At which share of Cl replaced by Br does the lattice parameter c of CsGeCl3 (R3m) reach 10.2104 Å, within 0.0200 Å? PBE calculations in ABINIT 10.8.3 are used to find out. Runs are available only at 0, 33.3, 66.7 and 100 %.

At 33.3 %, the starting point, the result is 9.8904 Å.

Since the result lies below the target and the direction of change is not yet known, a second run follows at 100 %: 10.2098 Å.

The result matches the target of 10.2104 Å within the tolerance, so the search stops after two runs.